**Finding the biaxial strain in the (100) plane that gives Sr3ZrHfTiO9 (Amm2) the wanted strain normal to the plane**

Goal: the biaxial strain in the (100) plane that brings the strain normal to the plane of Sr3ZrHfTiO9 (Amm2) to −0.6 %, within 0.1 %. Each run is a calculation with PET-OMAD-S in UPET. The setup allows runs at -1.5, -0.75, +0.75 and +1.5 %, with no settings in between or beyond these.

At +0.75 % the result is −0.4 %. So far the result is too high. It is known that a crystal that is stretched in a plane usually gets thinner across it. That points to +1.5 % as the next setting, and it gives −0.9 %. The available settings do not allow a result within the tolerance of the target. The two neighbours +0.75 % and +1.5 % bracket the target of −0.6 %, but both miss it. The better of them is +0.75 %, with −0.4 %. Drawing a straight line between their results, the target is reached at about +1.05 %.